A target density among crystals that contain palladium

This section searches 12 crystals that contain palladium for a density of 10.8 g/cm³, with a tolerance of 0.2 g/cm³. The calculations use r2SCAN in the unnamed plane-wave code and proceed candidate by candidate. For each candidate, the mean atomic mass is known in advance, as listed below.

```
candidate,mean atomic mass (u)
TiPdSi (P-62m),60.8
PdIrSiGe (Pm),99.8
Cu3Au4PdSn4 (C2/m),130.0
CaPd (CsCl type),73.2
FePd (R-3m),81.1
SrPdP (P6_3/mmc),75.0
K2PdC2 (P-3m1),41.7
PdPtGe (I-4m2),124.7
Zr2NiPdSn2 (P-4m2),97.5
CuPd2 (I4/mmm),92.1
InPd7 (Fm-3m),107.5
PdPtSn2 (P-3m1),134.7
```

Earlier work on crystals that contain palladium shows a common tendency. Those with the higher mean atomic mass mostly also have the higher density. The next candidate is chosen with this in mind. For PdPtGe, the first candidate, the calculation yields 12.6 g/cm³. Since the value is too high, the next candidate should have a lower mean atomic mass. For PdIrSiGe (99.8 u), the result is 10.9 g/cm³. With this result the target is met within the tolerance. This crystal is the answer, and the search took two runs.